Finding which of the 8 crystals of space group Pm that contain phosphorus has a Young's modulus of 77.18 GPa, within 0.90 GPa, meant calculating the candidates one after the other, which I did with SevenNet-0 in SevenNet 0.13.0. The table below lists the volume per atom of each candidate, taken from earlier calculations.

\begin{tabular}{lr}
\hline
candidate & volume per atom (Å³) \\
\hline
Al2Ga2SbP3 & 22.55 \\
Ga8Sb3As2P3 & 24.49 \\
Al6Sb2AsP3 & 23.76 \\
Al3GaSbAs2P & 24.10 \\
AlIn5P6 & 25.42 \\
Mn3Co4WP4 & 11.53 \\
Ga2In2SbP3 & 25.34 \\
In4Sb2AsP & 32.19 \\
\hline
\end{tabular}

Earlier results for crystals of space group Pm that contain phosphorus show that those with a larger volume per atom mostly have a lower Young's modulus, and I used this to guide the choice.

1. My first choice was AlIn5P6, and its Young's modulus turned out to be 74.00 GPa.
2. Being too low, the result pointed to a crystal with a smaller volume per atom. That was Ga8Sb3As2P3, at 24.49 Å³, with a result of 55.65 GPa.
3. Against expectation, the value for Ga8Sb3As2P3 drifted away from the target, a sign that the volume per atom is not all that matters. I went on searching. To bring the value up, the next candidate needed a smaller volume per atom, so I took Al2Ga2SbP3 (22.55 Å³), which gave 77.61 GPa.

That makes this crystal the one being looked for, and the search stops here.